## Selecting the strain along [010] under uniaxial stress for a given mean nearest-neighbour distance in MgSiN2 (Pna2_1)

The aim is to determine the strain along [010] under uniaxial stress at which the mean nearest-neighbour distance of MgSiN2 (Pna2_1) reaches 1.832 Å to within 0.001 Å. The question is addressed through calculations with PBEsol in the unnamed plane-wave code. Runs were possible at -1.2, 0, +1.2 and +2.4 % only, and the discussion below is confined to these settings.

At 0 %, the initial calculation yields a value of 1.827 Å. At +2.4 %, the calculation gives 1.832 Å. This setting was selected because the preceding value was too low and because stretching a crystal usually moves its atoms apart. This is sufficiently close to the target value of 1.832 Å, and the search ends here.